### Identifying a crystal of specified band gap among crystals of space group Pmmm that contain nitrogen

The task is to identify which of 10 crystals of space group Pmmm that contain nitrogen has a band gap of 2.138 eV, within 0.050 eV. The band gap is calculated with r2SCAN in GPAW 26.7.0, one candidate at a time.

The formation energy of each candidate is known from earlier calculations and is listed below.

```
candidate,formation energy (eV/atom)
ZrHf3C3N,-1.375
YAl3N4,-1.262
Ti2NbN3,-1.657
Y3ScIn2N6,-1.279
Y3ScAl2N6,-1.466
Sc3AlN4,-1.898
YScAl2N4,-1.383
HfTi3C2N2,-1.487
Zr5TiN6,-1.922
YSc5N6,-2.119
```

Among crystals of space group Pmmm that contain nitrogen, a higher formation energy has in earlier results mostly gone with a larger band gap, and the selection is guided accordingly. The search begins with YSc5N6, which gives 0.366 eV. Since the result is too low, the search moves to a higher formation energy. The candidate ZrHf3C3N, whose formation energy is −1.375 eV/atom, gives 0.000 eV. With ZrHf3C3N, the result moves in the opposite direction to that suggested by the rule of thumb. The formation energy is clearly not all that counts, and the search continues with the remaining candidates. Since the result is too low, the search moves to a higher formation energy. The candidate YAl3N4, whose formation energy is −1.262 eV/atom, gives 2.141 eV. It is thus the crystal that was sought, and the search ends here.